**Finding the biaxial strain in the (001) plane that gives Ta (bcc) the wanted Fermi velocity**

I want to find the biaxial strain in the (001) plane at which Ta (bcc) has a Fermi velocity of 5.831 ×10⁵ m/s, to within 0.010 ×10⁵ m/s. The runs use PBE in CP2K 2026.2. The setup allows runs at -2, -1, 0, +1 and +2 %, with no settings in between or beyond these.

First run: at 0 %, the value is 5.913 ×10⁵ m/s. That is too high. With one run it is not yet clear which way to go, so a second run is made at +2 %. It gives 5.676 ×10⁵ m/s.

A linear estimate from the last two points puts the target near +0.7 %. I run at +1 %, the closest setting, and get 5.827 ×10⁵ m/s. The target of 5.831 ×10⁵ m/s is now met within the tolerance, so the search ends after three runs.